This part asks at which thickness of a film with (10-10) faces the band gap of BP (wurtzite) comes to 1.20 eV, with a tolerance of 0.02 eV. To answer this, calculations were run with HSE06@PBE in GPAW 26.7.0. The crystal structures used here had been relaxed beforehand with a different method, PBEsol. Calculations can only be carried out at the following settings: 5.5, 8.3, 11 and 13.8 Å.

A first run is made at 5.5 Å, and it gives 1.71 eV. Since the first result was too high and it came from the setting at the very end of the range, the search had to move in the only direction left. This led to 11 Å, which gave 1.27 eV. This moved in the right direction, but not by enough. A run further on, at 13.8 Å, gives 1.21 eV. This result is close enough to the target of 1.20 eV, and the search stops after three runs.